There are 10 films with (110) faces to choose from. We want one whose electron affinity is 3.53 eV, within 0.08 eV, and we calculate one candidate at a time with PBE in VASP 6.6.1.

Earlier calculations provide a useful starting point. The table lists the band gap of every candidate.

\begin{tabular}{lrrr}
\hline
candidate & crystal structure & film & band gap (eV) \\
\hline
Cs2KScCl6(110) & Fm-3m & 11.7 Å & 3.7 \\
Sn4PbTe4Se(110) & I4mm & 6.4 Å & 0.6 \\
Na2BrF(110) & P4/mmm & 5.6 Å & 4.7 \\
Al2Ga2PN3(110) & Fmm2 & 9.5 Å & 0.9 \\
SiGe(110) & zinc blende & 6.0 Å, H-capped & 1.6 \\
Pb5Se3S2(110) & C2/m & 8.2 Å & 1.1 \\
SnPbO2(110) & Imma & 3.9 Å & 1.5 \\
Na2S(110) & antifluorite & 7.0 Å & 2.0 \\
NbCrO4(110) & I4\_1md & 4.7 Å & 0.8 \\
InP(110) & zinc blende & 6.3 Å & 0.7 \\
\hline
\end{tabular}

In earlier results for films with (110) faces, crystals with a larger band gap mostly show a smaller electron affinity. The choice of candidate follows this trend.

Our first calculation is for Na2BrF(110). The electron affinity is 2.18 eV.

Too low. To bring the value up, we move to a smaller band gap. The next candidate is SiGe(110) with 1.6 eV, and it gives 3.20 eV.

A straight line through the last two results puts the target at a band gap of about 0.6 eV. Of the crystals left, Sn4PbTe4Se(110) comes nearest, with 0.6 eV. It gives 3.55 eV.

That value is near enough to the target, and we stop here with this crystal.